For 13 single layers that contain sulfur, the question is which one reaches an electron affinity of 4.66 eV within 0.09 eV. One candidate after another is calculated with r2SCAN, using VASP. The crystal structures were relaxed beforehand with PBE.

For each candidate, the band gap is known from earlier calculations and is given here.

```
candidate    band gap (eV)
Al4Ga2Se3S3          2.419
Sn2Se3S              1.083
TiSnTeSe2S           0.204
Ge2Sb2S5             0.809
Al2GaSe2S            2.439
Bi4TeS5              1.325
CoSBr                0.200
MgSbS3               1.778
Ti2Se3S              0.789
As4SeS5              2.475
ZrTiSnS6             0.820
PtS2                 1.981
Zr2SnS6              1.035
```

Earlier results for single layers that contain sulfur show that those with a larger band gap mostly have a smaller electron affinity, and this guides the choice.

First in line is Ge2Sb2S5. Its calculated electron affinity is 4.84 eV.

This is too high, so a crystal with a larger band gap comes next: Zr2SnS6, whose band gap is 1.035 eV. It gives 5.95 eV.

Against expectation from the band gap, the value for Zr2SnS6 lies further from the target. Other factors evidently play a part, and the search continues. A larger band gap is needed after this high result, and Al2GaSe2S, at 2.439 eV, is calculated next, giving 3.75 eV.

The last two results, on a straight line, point to a band gap near 1.858 eV. Among the candidates not yet calculated, MgSbS3 (1.778 eV) lies nearest and gives 4.85 eV.

A straight line through the last two results places the target at a band gap of about 1.892 eV. Of the remaining candidates, PtS2 comes closest (1.981 eV), and it gives 4.66 eV.

In total five runs were needed to find the crystal that was looked for.